### Tuning the shortest interatomic distance of K2PtH6 (Fm-3m) by pressure

The question is at which pressure the shortest interatomic distance of K2PtH6 (Fm-3m) reaches 1.617 Å, within 0.001 Å. We answer it with r2SCAN calculations in the unnamed plane-wave code. For this question, the choice is limited to -2, -1, 0, 1.8, 4.2, 9, 30, 45 and 60 GPa, since those are the only settings at which runs are possible.

A first calculation at −1 GPa returns 1.642 Å.

The current value is too high, and pressure usually brings the atoms closer together. This points to 0 GPa as the next setting. The run gives 1.640 Å.

Drawing a straight line through the last two results, the target falls at about 11.5 GPa. The nearest setting we can use is 9 GPa. It gives 1.632 Å.

Fitting a straight line to the last two runs gives about 25.9 GPa. The nearest available setting, 30 GPa, yields 1.623 Å.

A linear estimate from the last two runs puts the target near 44.0 GPa. We run at 45 GPa, the closest available setting, and get 1.620 Å.

The last two runs suggest, by a straight line, a setting of about 60.0 GPa. At 60 GPa, the closest available, the result is 1.618 Å.

This falls inside the tolerance, so no further runs are needed. In total the search took six runs.